Which of these 9 crystals of space group Cm that contain nitrogen has a minimum direct gap of 4.59 eV, within 0.10 eV? We'll check them one by one, using PBE0@PBE in GPAW. Structures first, then these numbers. The structures were relaxed with PBEsol. First, the mean atomic mass. We already have it for all of them:

```
candidate  mean atomic mass (u)
HfSiGeN4                     48
GaIn2N3                      57
AlIn3N4                      53
MgAl4GeN6                    24
Al3In2BN6                    34
Ga3AlN4                      37
Al2InBN4                     29
Al3Ga2BN6                    26
SiGeSnN4                     39
```

For crystals of space group Cm that contain nitrogen, a higher mean atomic mass mostly goes with a smaller minimum direct gap. That is what earlier results show. So it guides our choice.

First candidate: Al2InBN4. Result: 3.66 eV. Too low. So next we want a lower mean atomic mass. That's MgAl4GeN6, at 24 u. It gives 5.29 eV. Linear estimate: a mean atomic mass of about 26 u. Closest remaining: Al3Ga2BN6, at 26 u. Value: 5.08 eV. That was three runs in total. Put the results next to the search rule and we get a window for the mean atomic mass, from 26 u to 29 u. None of the untried crystals fits in that window. The nearest value we saw was for Al3Ga2BN6: 5.08 eV.